Selecting a crystal from crystals that contain germanium by its Fermi velocity

Among 13 crystals that contain germanium, I look for one whose Fermi velocity is 7.042 ×10⁵ m/s within 0.100 ×10⁵ m/s. Each candidate gets its own revPBE calculation in GPAW. The geometries come from a prior relaxation carried out with PBE.

The mean atomic mass of all candidates is known beforehand. It is given in the following table.

| candidate | structure | mean atomic mass (u) |
|---|---|---|
| Mo2GeSn | P3m1 | 95.81 |
| HfGeN2 | P4/mmm | 69.78 |
| TaGaGeC | R3m | 83.83 |
| GeC | rock salt | 42.32 |
| NiGe | zinc blende | 65.66 |
| Si2GeC | R3m | 35.20 |
| GeSnPb2 | P3m1 | 151.44 |
| VGaGeC | R3m | 51.33 |
| GePbC2 | R3m | 75.96 |
| WSiGe | I4mm | 94.85 |
| AlCoRuGe | P4mm | 64.90 |
| GeC | WC type | 42.32 |
| SnGeSiC | Pmm2 | 57.86 |

For crystals that contain germanium, earlier results link a higher mean atomic mass to a lower value of Fermi velocity in most cases. I pick candidates with this in mind.

I start with TaGaGeC, which gives 6.840 ×10⁵ m/s. Below the target. A crystal with a lower mean atomic mass comes next, GePbC2 with 75.96 u, giving 6.330 ×10⁵ m/s. With GePbC2 the result went the wrong way, which shows that the mean atomic mass is not the only factor. I carry on. Since the value is too low, AlCoRuGe is chosen for its lower mean atomic mass of 64.90 u. Its result is 4.282 ×10⁵ m/s. The rule of thumb fails for AlCoRuGe: its result is further from the target. So the mean atomic mass does not settle it, and I keep searching. To bring the value up, the next candidate should have a lower mean atomic mass. The choice is Si2GeC, at 35.20 u, which gives 7.196 ×10⁵ m/s. That is too high, so I take a crystal with a higher mean atomic mass next: GeC (rock salt), whose mean atomic mass is 42.32 u. It gives 7.109 ×10⁵ m/s. That matches the target of 7.042 ×10⁵ m/s within the tolerance, and I stop after five runs.